Question: at which biaxial strain in the (0001) plane does the mean nearest-neighbour distance of TaPbS2 (P6_3/mmc) reach 2.601 Å, within 0.001 Å? The answer is obtained from PBE calculations in VASP 6.6.1. Calculations are available only at -2.4, -1.6, -0.8 and 0 %.

Starting at 0 %, the value obtained is 2.605 Å. The result is too high. The next setting, −0.8 %, was taken on the side indicated by the fact that stretching a crystal usually moves its atoms apart. It gave 2.601 Å. This is within the tolerance of the target, and the search ends.